Suppose a minimum direct gap of 1.3 eV is required, within 0.2 eV. Which of 11 crystals that contain germanium provides it? We calculate candidates one at a time, using the unnamed code with r2SCAN+D3(BJ)-ATM. The mean atomic mass of each candidate is already known and listed below.

```
candidate  structure  mean atomic mass (u)
Ti2SiGeO8      I-4m2                 27.04
MgGeP2         I-42d                 39.72
MgGeN2        Pna2_1                 31.24
MgGeAs2        I-42d                 61.69
Ge3Sn3N8        Imm2                 49.01
Zr2SiGeO8      I-4m2                 34.26
Hf2SiGeO8      I-4m2                 48.81
GeBiTe3        P-31m                132.88
Sc2SiGeO7         Cm                 27.51
MgGeSb2        I-42d                 85.11
MgGeN2         I-42d                 31.24
```

Here we rely on earlier results for crystals that contain germanium, in which a higher mean atomic mass mostly goes together with a smaller minimum direct gap.

For MgGeN2 (Pna2_1), the first candidate, the result is 3.4 eV. To bring the result down, the search picks a crystal with a higher mean atomic mass: MgGeAs2 (61.69 u). It gives 1.3 eV. That result matches the target of 1.3 eV, and the search stops after two runs.